BaCaF4 (R-3m): choice of biaxial strain in the (11-20) plane for a target minimum direct gap

For BaCaF4 (R-3m), the biaxial strain in the (11-20) plane is varied until the minimum direct gap comes within 0.005 eV of 6.580 eV. All runs use PBEsol in VASP 6.6.1. No setting other than -0.75, 0, +0.75 and +1.5 % is open for a run.

At 0 %, the first result is 6.620 eV. This is too high. One run does not show which way to go, so a second run is made at +1.5 %. It gives 6.535 eV. The next setting comes from a straight line through the last two runs, which gives about +0.71 %. The nearest available choice is +0.75 %. The run there gives 6.581 eV. This is within the tolerance of the target. The search ends.